Matching a prescribed elastic constant C33 within crystals of three elements

Calculations with PET-OMat-S in UPET 0.3.1, carried out for one candidate at a time, are used to find which of 11 crystals of three elements has an elastic constant C33 of 126.9 GPa within 20.0 GPa.

Each candidate's mean nearest-neighbour distance has been determined in earlier calculations. The values are as follows.

| candidate | mean nearest-neighbour distance (Å) |
|---|---|
| Co3Ni2Pd2 (I4mm) | 2.51 |
| Ga2InAs3 (P6_3mc) | 2.52 |
| MgOsO3 (R-3) | 2.00 |
| TiAl6W (P4/mmm) | 2.70 |
| VW2N3 (P-6m2) | 2.15 |
| YNbPd (I4mm) | 2.89 |
| Ni3Cu3Si2 (R-3m) | 2.42 |
| Al2InSb3 (P3m1) | 2.72 |
| Nb2RuC (P6_3/mmc) | 2.34 |
| In2TeC (R3m) | 2.39 |
| TaSi7C8 (P3m1) | 1.91 |

In earlier work on crystals of three elements, crystals with a larger mean nearest-neighbour distance were mostly found to have a lower elastic constant C33. The search uses this tendency to select candidates. Calculated first, TiAl6W has an elastic constant C33 of 254.7 GPa. A result above the target calls for a crystal with a larger mean nearest-neighbour distance. The next candidate, YNbPd (2.89 Å), gives 131.8 GPa. The result matches the target of 126.9 GPa within the tolerance, so this is the crystal that was looked for.